To find the strain along [0001] under uniaxial stress that gives Cd2SeS (P3m1) a volume per atom of 27.584 Å³ (within 0.010 Å³), I ran a series of revTPSS calculations in VASP 6.6.1. Runs can be set up at 0, +1, +2 and +3 %, but not at any setting other than these.

Starting at 0 %, the calculation gives 27.399 Å³. So far the result is too low, and because stretching a crystal usually gives it more volume, the search moves to +1 %. That run gives 27.493 Å³. From a straight line through the two most recent results, the target should be at about +2.0 %. The run at +2 %, as close as possible to that, gives 27.587 Å³. That falls within the tolerance around the target, which ends the search.

Below is a summary of the runs discussed so far, listed in the order they were done.

\begin{tabular}{lr}
\hline
strain (\%) & volume per atom (Å³) \\
\hline
0 & 27.399 \\
1 & 27.493 \\
2 & 27.587 \\
\hline
\end{tabular}